**Searching crystals that contain scandium for a target formation energy**

Among 13 crystals that contain scandium, we want one whose formation energy comes to −0.81 eV/atom, within 0.09 eV/atom. Calculations run one candidate at a time with SevenNet-l3i5 in SevenNet. Below is the mean nearest-neighbour distance of each candidate, as found in earlier calculations.

| candidate | mean nearest-neighbour distance (Å) |
|---|---|
| LaYScAlO6 (I-4) | 2.0280 |
| ScTaO4 (Pnc2) | 1.9634 |
| Ba2ScTaO6 (P4/mmm) | 2.1910 |
| LaScTaNbO8 (P1) | 1.9785 |
| ScGaO3 (R32) | 2.0141 |
| Sc3InN4 (Cmmm) | 2.2734 |
| ScAlInN3 (Imm2) | 2.1303 |
| YSc2In2N5 (P-1) | 2.2895 |
| ScAu2 (I4/mmm) | 2.8649 |
| ScGaSnO5 (P2/m) | 1.9681 |
| CaSc2NbO6 (R32) | 2.0138 |
| ScPt (CsCl type) | 2.8631 |
| CaScAl4 (Pmma) | 2.8800 |

In earlier results for crystals that contain scandium, the ones whose mean nearest-neighbour distance is larger mostly have a formation energy that is higher, so the mean nearest-neighbour distance is a useful guide here. To start, we calculate ScPt and get −1.24 eV/atom. Too low a value calls for a larger mean nearest-neighbour distance. The candidate CaScAl4, with 2.8800 Å, is calculated next and gives −0.39 eV/atom. The value lies above the target, and ScAu2, whose mean nearest-neighbour distance of 2.8649 Å is smaller, is tried next. The result is −0.82 eV/atom. So this is the one, and no further candidates need checking.